### Identifying a crystal with a specified density of states near the Fermi level among crystals of space group P4/mmm

This section reports on a search among 10 crystals of space group P4/mmm for one with a density of states near the Fermi level of 1.145 states/eV per atom, with a tolerance of 0.020 states/eV per atom. Each candidate is calculated in turn with BLYP in VASP. The geometries were not relaxed in the present calculations. They had been relaxed earlier with PBEsol.

The search can draw on the mean atomic mass, which is known for each candidate and listed below.

| candidate | mean atomic mass (u) |
|---|---|
| NbZn2Fe | 69.9 |
| Ti2AlRu | 55.9 |
| Al2RhRu | 64.5 |
| Ti2AlCu | 46.6 |
| FeNi | 57.3 |
| Ti2AlRh | 56.4 |
| ZnCoPb2S4 | 83.4 |
| ZrMoSiGe | 72.0 |
| Fe4CoPt5 | 125.8 |
| Ti2AlCo | 45.4 |

Among crystals of space group P4/mmm, earlier results indicate that a higher mean atomic mass mostly goes with a lower density of states near the Fermi level. The selection of candidates is guided accordingly.

1. The first candidate is Ti2AlRh, whose density of states near the Fermi level comes out as 1.093 states/eV per atom.
2. The last result is too low, so a crystal with a lower mean atomic mass was taken next: Ti2AlRu, with a mean atomic mass of 55.9 u. It gave 0.921 states/eV per atom.
3. The outcome for Ti2AlRu departs from the rule of thumb, as it moved away from the target. This shows that mean atomic mass alone does not decide the matter. The search goes on. As the value is too low, the search moved to a lower mean atomic mass, taking Ti2AlCo (45.4 u). The outcome was 1.269 states/eV per atom.
4. Joining the last two results by a straight line gives a mean atomic mass of about 49.1 u for the target. Among those left, Ti2AlCu (46.6 u) is nearest, and its result was 1.133 states/eV per atom.

The result matches the target of 1.145 states/eV per atom, so this is the crystal that was looked for.